Using GPAW with SCAN, we search for the share of Ga replaced by Al at which the band gap of Ga3InO6 (R3) equals 3.00 eV, allowing 0.09 eV. The crystal structures were relaxed beforehand with PBE. Runs can be performed at 0, 33.3, 66.7 and 100 %, but not at any intermediate setting.

We start at 100 %, which gives 4.17 eV.

A value that is too high at an end setting leaves only one direction open. Moving that way, we try 33.3 % next and find 3.00 eV.

This is within the tolerance, so the search ends here after two runs.